For GaIn2Te3 (C2/m), the share of In replaced by Al is sought at which the lattice parameter a comes to 14.374 Å within 0.030 Å. The runs use PET-OMat-S in UPET 0.3.1. Calculations are available only at the following settings: 0, 25, 50, 75 and 100 %.

A first run is made at 25 %. It gives 14.466 Å. The value is too high. With only one run the direction is unknown, so a second run follows at 50 %, giving 14.386 Å. This is within the tolerance, which ends the search after two runs.